Tuning the minimum direct gap of Hf5SiN8 (R-3m) through the pressure

Calculations with PBEsol in VASP are used to find the pressure at which Hf5SiN8 (R-3m) has a minimum direct gap of 1.084 eV, to within 0.007 eV. At settings other than 0, 5, 10 and 15 GPa, no runs could be done.

At 0 GPa, the first calculation gives 1.169 eV. With the first run at the limit of the range and its value too high, only the settings on the far side were left to try. 10 GPa came next and gave 1.080 eV. The result lies close enough to 1.084 eV to count as a match, and the search stopped here. An interpolation between the runs gives about 9.55 GPa as the setting for exactly 1.084 eV.